We want the biaxial strain in the (100) plane at which the mean nearest-neighbour distance of Ba3Al2Si2 (Immm) comes to 2.9860 Å, give or take 0.0030 Å, and we are finding it with r2SCAN in GPAW 26.7.0. We can carry out the calculations at -3, -1.5, 0, +1.5 and +3 %, and at no other settings.

We started at -1.5 % and got 2.9627 Å. Our current value is too low, and stretching a crystal usually moves its atoms apart. That tells us which side to search, so the next setting was 0 %, giving 2.9780 Å. Since the last step was in the right direction but too short, we pushed on to +1.5 %, which gives 2.9880 Å. With that inside the tolerance, we can stop. The search used three runs altogether. If we interpolate between the runs, a value of exactly 2.9860 Å corresponds to about +1.20 %.